Finding the biaxial strain in the (110) plane that gives Ba2ZrSnO6 (P4/mmm) the wanted volume per atom

Which biaxial strain in the (110) plane gives Ba2ZrSnO6 (P4/mmm) a volume per atom of 14.077 Å³, within 0.050 Å³? Calculations with PBEsol in ABINIT settle this. Only -2.4, -1.2, 0, +1.2 and +2.4 % are available as settings for the runs.

The first run, at 0 %, gives 14.352 Å³. With the value too high, we turn to -2.4 %, because stretching a crystal usually gives it more volume. This run gives 13.877 Å³. A straight line through the last two points meets the target at roughly -1.4 %. At -1.2 %, the nearest setting, we get 14.111 Å³. That is within the tolerance, so no further runs are needed.